For GeO2 (rutile), the question is which pressure brings the entropy at 298 K to 13.96 J/(K·mol of atoms), within 0.04 J/(K·mol of atoms). This is answered by calculations with PBEsol in VASP 6.6.1. Runs are limited to 0, 4, 8 and 12 GPa, and no intermediate settings are available.

The initial calculation at 12 GPa yields 13.44 J/(K·mol of atoms). A value that is too low at the outermost setting leaves only one direction for the search. The next run therefore used 8 GPa, and the value obtained was 13.69 J/(K·mol of atoms).

A straight line through the last two runs reaches the target at about 3.7 GPa. The nearest available setting is 4 GPa, which gives 13.97 J/(K·mol of atoms). The result is within the tolerance of the target value, so no further runs are needed.

A summary of these runs, in the order in which they were performed, is given in the following table.

| pressure (GPa) | entropy at 298 K (J/(K·mol of atoms)) |
|---|---|
| 12 | 13.44 |
| 8 | 13.69 |
| 4 | 13.97 |